This part looks for a crystal among 14 crystals with the Heusler structure whose volume per atom is 11.4 Å³, with a tolerance of 0.2 Å³. Candidates are calculated one after the other with r2SCAN, using the unnamed plane-wave code.

The following table gives the mean atomic mass of all candidates, which is known beforehand.

| candidate | mean atomic mass (u) |
|---|---|
| Al2CoPt | 76.99 |
| TiTaNb2 | 103.66 |
| MnGaRu2 | 81.70 |
| TiTaCu2 | 88.98 |
| LiZn2Rh | 60.15 |
| TiAl2Pt | 74.23 |
| MnCo2Ge | 61.36 |
| TiZnAg2 | 82.25 |
| LiGa2Rh | 62.32 |
| Al2FeCo | 42.19 |
| ZnNi2Ge | 63.85 |
| AlNi2W | 82.05 |
| LuYIn2 | 123.38 |
| Hf2AlCu | 111.88 |

Previous results for crystals with the Heusler structure indicate that the volume per atom is mostly larger where the mean atomic mass is higher. This relation guided the search.

1. The search starts with TiAl2Pt, which gives 14.9 Å³.
2. Since the result is above the target, a crystal with a lower mean atomic mass is chosen next. This is LiZn2Rh, whose mean atomic mass is 60.15 u, and it gives 13.2 Å³.
3. A straight line through the two latest results points to a mean atomic mass near 45.24 u. The remaining candidate closest to this is Al2FeCo (42.19 u). The calculation yields 11.4 Å³.

This result is close enough to the target of 11.4 Å³, so the search ends with this crystal after three runs.